**Finding the strain along [0001] under uniaxial stress that gives Si5SnC6 (P3m1) the volume per atom I want**

The question is at which strain along [0001] under uniaxial stress the volume per atom of Si5SnC6 (P3m1) reaches 11.49 Å³, within 0.01 Å³, and PBE calculations in VASP are used to find it. The choice is restricted to 0, +0.8, +1.6 and +2.4 %, since those are the only settings at which runs can be made.

The search begins at 0 %, which gives 11.42 Å³. The value so far is too low, and since stretching a crystal usually gives it more volume, the next setting to try is +0.8 %, which gives 11.49 Å³. The result is within the tolerance, which ends the search after two runs.